# Finding the biaxial strain in the (100) plane that gives NiPtSiGe (P2_1) a wanted mean nearest-neighbour distance

The aim is to find the biaxial strain in the (100) plane at which NiPtSiGe (P2_1) has a mean nearest-neighbour distance of 2.4042 Å, to within 0.0005 Å. Runs are made with PBEsol in VASP. Only the following settings can be run: 0, +1, +2 and +3 %.

A first calculation at 0 % gives 2.3994 Å.

Current value: too low. Because stretching a crystal usually moves its atoms apart, the search moves toward +1 %. Result: 2.4044 Å. That is close enough to the target 2.4042 Å, and the search ends after two runs.